**Exercise: the mean nearest-neighbour distance of BeGa2O4 (P2_1/m) as a function of the biaxial strain in the (001) plane**

The task in this exercise is to find the biaxial strain in the (001) plane that brings the mean nearest-neighbour distance of BeGa2O4 (P2_1/m) to 1.767 Å, to within 0.001 Å, using GFN1-xTB as implemented in tblite. Calculations are available only at the following settings: 0, +1.2, +2.4 and +3.6 %.

At 0 %, the first result is 1.762 Å. The value so far is too low. Because stretching a crystal usually moves its atoms apart, the next setting should lie on the side this indicates, so we try +2.4 %. It gives 1.773 Å.

Next, a straight line through the two latest points suggests about +1.1 %. The nearest available choice, +1.2 %, yields 1.767 Å. Since this result is within the tolerance of the target, no further run is needed.